The target is an in-plane stress of 2.07 GPa for Zr6AlSb (C2/m), within 0.20 GPa, and the setting to be found is the biaxial strain in the (001) plane. All runs use PBEsol in Quantum ESPRESSO 7.5. Runs are possible at -2, -1, +1 and +2 % and at no other setting.

At -1 %, the first calculation gives -0.92 GPa. With the result too low, the choice of the next setting follows from the fact that more stretching needs more tensile stress. Running +1 % gives 1.06 GPa.

The straight line through the last two points crosses the target at about +2.0 %. Running at +2 %, the closest available setting, gives 2.19 GPa. The value falls within the tolerance of the target, which completes the search in three runs.

All of the runs described above appear in the table below, listed in order of execution.

```
strain (%)  in-plane stress (GPa)
-1                          -0.92
1                            1.06
2                            2.19
```